Finding the biaxial strain in the (010) plane that gives TiTa (Cmmm) a chosen volume per atom

For TiTa (Cmmm), the volume per atom should reach 17.522 Å³, give or take 0.020 Å³. The setting varied is the biaxial strain in the (010) plane, and each run uses PBE in VASP. Runs are available only at the following settings: -1, -0.5, 0, +0.5 and +1 %.

Starting at 0 %, the calculation gives 17.670 Å³.

Going to -0.5 % is the natural next step, because the value is too high and stretching a crystal usually gives it more volume. The run at -0.5 % gives 17.591 Å³.

Drawing a straight line through the last two results puts the target near -0.94 %. The closest setting on offer is -1 %, and it gives 17.511 Å³.

That is within the tolerance, so the search ends here.